Among 10 crystals that contain gallium, we look for one with a shear modulus of 20.26 GPa ± 0.90 GPa. Candidates are calculated one by one with MACE-MPA-0 in MACE.

Each candidate's formation energy is already available from earlier calculations, as shown here.

<table>
<tr><th>candidate</th><th>structure</th><th>formation energy (eV/atom)</th></tr>
<tr><td>GaIn3Sb4</td><td>Cm</td><td>−0.127</td></tr>
<tr><td>Al3GaIn2P6</td><td>P31m</td><td>−0.439</td></tr>
<tr><td>Al2GaAsP2</td><td>Cm</td><td>−0.520</td></tr>
<tr><td>EuAl2GaAs</td><td>P3m1</td><td>−0.431</td></tr>
<tr><td>GaIn3SbP3</td><td>Amm2</td><td>−0.217</td></tr>
<tr><td>AlGaTlP3</td><td>P3m1</td><td>−0.250</td></tr>
<tr><td>BaHfGa2O6</td><td>P4/mmm</td><td>−2.317</td></tr>
<tr><td>AlGaInAs3</td><td>Imm2</td><td>−0.343</td></tr>
<tr><td>Al4Ga4As5PN2</td><td>Cm</td><td>−0.431</td></tr>
<tr><td>GaIn6As7</td><td>R3</td><td>−0.255</td></tr>
</table>

The choice follows a trend from earlier results for crystals that contain gallium: where the formation energy is higher, the shear modulus is mostly lower.

We begin with AlGaInAs3. Its shear modulus comes out as 26.68 GPa. The value is too high. Moving to a higher formation energy, we take GaIn3Sb4, whose formation energy is −0.127 eV/atom, and obtain 19.77 GPa. With this result, the crystal fits the target of 20.26 GPa, and no further candidates are needed. The search took two runs.